We have 9 crystals of space group P1 and want the one whose refractive index is 1.411, within 0.040. Each candidate gets its own PBEsol calculation in the unnamed plane-wave code, one after another. From earlier calculations we already know the band gap of each candidate, which is listed here:

```
candidate	band gap (eV)
Al3Ga3As4P2	1.3
SiO2	5.8
MgGa2TeSe3	1.6
AlAgSiTeSe3	1.8
ScGaSiGeO7	3.9
GaAg2BSeS3	1.4
Si3GeN4O2	4.2
Ta3VO10	2.0
Y5In3O12	3.0
```

Among earlier results for crystals of space group P1, those with a larger band gap mostly have a lower refractive index, so that is what guides the choice here.

We start with ScGaSiGeO7, and its refractive index comes out as 1.933. We're above the target, so we pick SiO2, whose band gap of 5.8 eV is larger. That gives 1.435. This is the one we wanted, and the search ends after two runs.